At what strain along [110] under uniaxial stress does the uniaxial stress of Fe2Co3Cu3 (P-4m2) come to -2.07 GPa, within 0.40 GPa? This is answered by calculations with PBEsol, carried out in VASP. The settings covered by the runs are -2, -1, +1 and +2 %. No other settings can be checked with this data.

The first run, at +2 %, gives 3.76 GPa. The value so far is too high. Since more stretching needs more tensile stress, the next run uses -1 %, which gives -2.30 GPa. This is within the tolerance, and the search ends after two runs. By interpolation between the runs, the setting that gives exactly -2.07 GPa is about -0.89 %.